Which strain along [001] under uniaxial stress gives TiN (rock salt) a density of 5.459 g/cm³ within 0.008 g/cm³? Runs with PBEsol in the unnamed plane-wave code answer this. Runs are possible only at -2, -1, 0, +1 and +2 %.

At 0 % the value is 5.532 g/cm³.

The result is too high, and stretching a crystal usually lowers its density. The search therefore continues with +2 %, giving 5.455 g/cm³. That matches 5.459 g/cm³ within tolerance, and the search stops here, after two runs.